**Selection by elastic constant C11 from crystals of space group P3m1**

The search covers 11 crystals of space group P3m1. Elastic constant C11 is calculated successively with PBE in the unnamed plane-wave code until a value within 5 GPa of 340 GPa is found.

For each candidate, the mean nearest-neighbour distance from earlier calculations is listed below.

| candidate | mean nearest-neighbour distance (Å) |
|---|---|
| Ga3InP4 | 2.408 |
| NbSiC2 | 1.975 |
| SiSn7 | 2.778 |
| MgZnSe2 | 2.511 |
| GaInAs2N4 | 2.014 |
| Hg3TeS2 | 2.630 |
| Y2AlGaN4 | 2.018 |
| Cd2TeS | 2.645 |
| Zn3Cd3Se5S | 2.515 |
| Ga3AsP2 | 2.399 |
| In2BSb2P | 2.458 |

Trend used for selection, valid for crystals of space group P3m1: a larger mean nearest-neighbour distance usually goes with a lower elastic constant C11, according to earlier results.

Y2AlGaN4 is calculated first. Result: 182 GPa. The value is too low. NbSiC2, whose mean nearest-neighbour distance is smaller at 1.975 Å, is calculated next and gives 339 GPa. This crystal is the one that was looked for.